The question was at which biaxial strain in the (10-10) plane the minimum optical phonon frequency of ScInN2 (R-3m) would reach 113.07 cm⁻¹, within 2.00 cm⁻¹, and we answered it with PET-OMAD-S+D3(BJ) calculations in UPET. Only the settings 0, +1, +2 and +3 % are admissible for the calculations.

The first run, at 0 %, gave 157.93 cm⁻¹.

That first run, at the outermost setting, gave a value that was too high. Nothing lay past it, so we went the other way to +2 %, and the result was 127.63 cm⁻¹.

The linear estimate from the last two runs put the target at about +3.0 %, so we went to +3 %, the nearest available setting. That gave 112.15 cm⁻¹.

This result was close enough to the target of 113.07 cm⁻¹, and the search ended after three runs.